## The volume per atom of WMoS2O2 (P-6m2) as a function of biaxial strain in the (0001) plane

This section determines the biaxial strain in the (0001) plane at which WMoS2O2 (P-6m2) attains a volume per atom of 14.11 Å³, within 0.03 Å³, using PBE+D3(BJ) calculations carried out in the unnamed code. Calculations are available at -1, 0, +1 and +2 % and at no other settings.

The search opens with a run at 0 %, which gives 14.32 Å³. So far the result is too high. It is known that stretching a crystal usually gives it more volume, and this points the search toward −1 %. The value there is 14.10 Å³. Here the result agrees with the target of 14.11 Å³ to within the tolerance, and the search closes after two runs.